The aim is a mean nearest-neighbour distance of 2.7623 Å for K2PtBr4 (P4/mmm), within 0.0006 Å, and the biaxial strain in the (001) plane needed for it is determined by calculation (PBE, VASP). Runs are possible at 0, +0.8, +1.6 and +2.4 % and at no other settings.

A first run was made at 0 %, giving 2.7544 Å.
The value obtained so far is too low. Since stretching a crystal usually moves its atoms apart, the next run is made with +0.8 %, which gives 2.7585 Å.
A straight line through the last two runs reaches the target at about +1.54 %. The nearest available setting, +1.6 %, was run next and gave 2.7627 Å.
As the target is reached within the tolerance, the search is stopped. Three runs were made in all.